# Finding a crystal with a given electronic permittivity among crystals that contain selenium

This search looks among 13 crystals that contain selenium for an electronic permittivity of 3.0 within 0.2. Candidates are taken one by one, and each is calculated with PBEsol in VASP. The table below gives the band gap for each candidate, taken from earlier calculations.

| candidate | structure | band gap (eV) |
|---|---|---|
| NaLi2TaSe3S | Cm | 2.65 |
| Mg6SeS5 | P31m | 3.14 |
| MgSe | NiAs type | 2.37 |
| MgAlSe2I | P2/m | 1.04 |
| YTlSe2 | R-3m | 0.94 |
| MgScSe2I | I-4m2 | 1.70 |
| Ba3SeS2 | P-3m1 | 1.91 |
| SiSnSe2S2 | C2 | 1.60 |
| Al2SeS | Pmn2_1 | 1.67 |
| Ca3SeS2 | P-3m1 | 1.93 |
| LaCuSeO | P4/nmm | 1.44 |
| Li3NbTe3Se | R3m | 1.47 |
| Mg4TeSe2S | I-42m | 2.36 |

For crystals that contain selenium, earlier results suggest that the electronic permittivity is mostly lower where the band gap is larger. We use this as a guide.

The search begins with Ba3SeS2, for which the electronic permittivity is 5.2.

Because the last result is too high, the next choice is NaLi2TaSe3S, a crystal with a larger band gap (2.65 eV). It gives 3.0.

This crystal meets the target within the tolerance, and no further candidates need to be checked.